Runs with PBEsol in the unnamed code determine the biaxial strain in the (110) plane at which ZrO2 (I4_1/amd) has a maximum zone-centre phonon frequency without LO shift of 621.4 cm⁻¹, within 0.4 cm⁻¹. Only the settings -3, -2, -1 and 0 % are available for this search.

At 0 %, the first calculation gives 612.5 cm⁻¹.

The first result, from a setting at the end of the range, lies below the target. The remaining settings all lie on one side, and the search picks -1 % from them. This run returns 615.7 cm⁻¹.

The last two runs, joined by a straight line, point to about -2.8 %. The search takes -3 %, the nearest available, and obtains 621.3 cm⁻¹.

This result is close enough to 621.4 cm⁻¹, and the search ends after three runs.